Goal: a volume per atom of 23.899 Å³ for Al4SbAsP2 (Cm), within 0.030 Å³, by adjusting the strain along [010] under uniaxial stress. Calculations: PBE, VASP 6.6.1. Runs are possible at -3, -1.5, 0, +1.5 and +3 % and at no other settings.

First run: 0 %, result 23.647 Å³.
The result so far is too low. Since stretching a crystal usually gives it more volume, I moved to +1.5 %, which gives 23.826 Å³.
Still short of the target in the same direction. At +3 % the result is 23.997 Å³.
The two neighbouring settings +1.5 % and +3 % enclose the target of 23.899 Å³, but both results miss it by more than the tolerance. The best I have is +1.5 %, which gives 23.826 Å³. By linear interpolation, the target would sit at about +2.1 %.

Below is the full list of runs, in the same order as I carried them out.

\begin{tabular}{lr}
\hline
strain (\%) & volume per atom (Å³) \\
\hline
0 & 23.647 \\
1.5 & 23.826 \\
3 & 23.997 \\
\hline
\end{tabular}